## Setting the strain along [001] under uniaxial stress for a given transverse strain of Cd3Pd (Cu3Au type)

For Cd3Pd (Cu3Au type), the strain along [001] under uniaxial stress is to be found at which the transverse strain comes to -0.7 %, with a tolerance of 0.1 %. The runs are done with PBEsol in VASP. The runs are restricted to -3, -1.5, +1.5 and +3 %.

The search is started at -1.5 %, where 0.7 % results. Because a crystal that is stretched in one direction usually shrinks across it, a value that is too high indicates on which side the next setting should lie. The setting +3 % was taken and yielded -1.2 %.

The linear estimate from the last two runs is about +1.8 %. At +1.5 %, the closest setting available, -0.7 % is obtained. The target of -0.7 % is reached within the tolerance. No further settings were tried.